Runs in the unnamed code with r2SCAN are used to find the pressure at which the volume per atom of NiIr11 (P-6m2) comes to 14.007 Å³, to within 0.010 Å³. The available settings are 0, 2, 4 and 6 GPa, and no others.

A first run is made at 6 GPa. It gives 13.783 Å³. 2 GPa is tried next because the value so far is too low and pressure lowers the volume per atom. The result is 13.929 Å³. A straight line through the last two runs reaches the target at about -0.1 GPa. The nearest available setting, 0 GPa, gives 14.007 Å³. The result is within the tolerance. The search is complete after three runs.